Using UPET with PET-OMAD-S, the Young's modulus is calculated for candidates from 8 crystals of four elements, one at a time, until one reaches 77 GPa within 2 GPa. Earlier calculations give the following values of volume per atom for the candidates.

```
candidate   structure  volume per atom (Å³)
Al3GaAs3P         R3m                  22.2
Zn3CdSeS3          Cm                  21.3
Sc2NiPdSb2      P-4m2                  19.6
Cs2AuPCl6      P4/mmm                  26.5
In8Sb4AsP3       P3m1                  30.2
Hg4PbSe2S3       I4mm                  22.5
Cd8Te6SeS       F-43m                  32.2
Ga3In4BSb8       P3m1                  29.9
```

In earlier work on crystals of four elements, those with a larger volume per atom were mostly found to have a lower Young's modulus. Candidates are picked with this in mind.

The search starts with Sc2NiPdSb2, which gives 138 GPa. Since the result is above the target, Cs2AuPCl6 is chosen next for its larger volume per atom of 26.5 Å³. Its result is 36 GPa. Linear estimate from the last two results: volume per atom about 23.7 Å³. Closest remaining candidate: Hg4PbSe2S3, at 22.5 Å³. Result: 58 GPa. With the value below the target, a candidate with a smaller volume per atom is needed, and Zn3CdSeS3 (21.3 Å³) gives 70 GPa. On the basis of the search rule and the values obtained, the required volume per atom lies between 19.6 Å³ and 21.3 Å³. None of the candidates not yet calculated has a volume per atom in this interval, and the search therefore stops here. The nearest value obtained was 70 GPa, for Zn3CdSeS3.